Target: a surface energy of 2.703 J/m², within 0.080 J/m². The candidates are 13 films that contain carbon. We run SevenNet-0 calculations in SevenNet 0.13.0, one crystal after another.

For each candidate, the mean nearest-neighbour distance is known from earlier calculations. The table lists these values.

| candidate | crystal structure | film | mean nearest-neighbour distance (Å) |
|---|---|---|---|
| HfTa2C3(10-10) | P-3m1 | 11.1 Å | 2.1510 |
| Ti5WC6(100) | C2/m | 12.8 Å | 2.1124 |
| Ta2C(10-10) | CdI2 type | 13.4 Å | 2.1690 |
| TaNbC2(11-20) | P-6m2 | 5.6 Å | 2.0724 |
| HfWC(11-20) | P3m1 | 7.7 Å | 2.1149 |
| NbMoCN(11-20) | P3m1 | 8.8 Å | 2.1198 |
| Zr3CN2(10-10) | P-3m1 | 11.3 Å | 2.2117 |
| Ti2Nb3CN4(010) | Immm | 4.3 Å | 2.0562 |
| Ge3C2(110) | Imm2 | 4.9 Å | 2.0067 |
| Si3GeC2(100) | C2 | 15.2 Å | 1.9469 |
| CrMoC2(10-10) | P-3m1 | 9.7 Å | 2.0391 |
| ZrHf2CN(11-20) | R3m | 6.5 Å | 2.1222 |
| Nb2CN(11-20) | R-3m | 6.3 Å | 2.0922 |

Earlier results for films that contain carbon show a trend. Those with a larger mean nearest-neighbour distance mostly have a higher surface energy. We use this to guide the choice.

We start with CrMoC2(10-10). The result is 1.491 J/m².

The result is below the target. The next candidate should have a larger mean nearest-neighbour distance. We take HfTa2C3(10-10), whose mean nearest-neighbour distance is 2.1510 Å, and get 3.388 J/m².

Drawing a straight line through the last two results gives a mean nearest-neighbour distance of about 2.1106 Å. We pick Ti5WC6(100), whose mean nearest-neighbour distance of 2.1124 Å is closest. It gives 1.925 J/m².

From a linear estimate, the target sits at a mean nearest-neighbour distance of about 2.1329 Å. ZrHf2CN(11-20) (2.1222 Å) is the closest candidate left. We get 2.060 J/m².

Result: no match found. The search rule and the data so far put the mean nearest-neighbour distance of the wanted crystal between 2.1222 Å and 2.1510 Å. Every remaining candidate falls outside that range. Closest result: ZrHf2CN(11-20), 2.060 J/m².